We seek the biaxial strain in the (11-20) plane at which TaNbN2 (P-6m2) has a Fermi velocity of 4.13 ×10⁵ m/s, to within 0.02 ×10⁵ m/s. The answer comes from PBEsol calculations run in VASP. The atomic positions and cell shapes had been optimised with PBE in advance. No settings other than 0, +1, +2 and +3 % can be run.

Starting at 0 %, the calculation returns 4.34 ×10⁵ m/s. The opening run, at an outermost setting, returned a value above the target. All remaining candidates lie on one side of it. The search continues with +2 %, which gives 4.00 ×10⁵ m/s. Fitting a straight line through the last two runs suggests about +1.2 %. At +1 %, the nearest available setting, the value is 4.13 ×10⁵ m/s. The target of 4.13 ×10⁵ m/s is thus met within the tolerance. The search ends after three runs.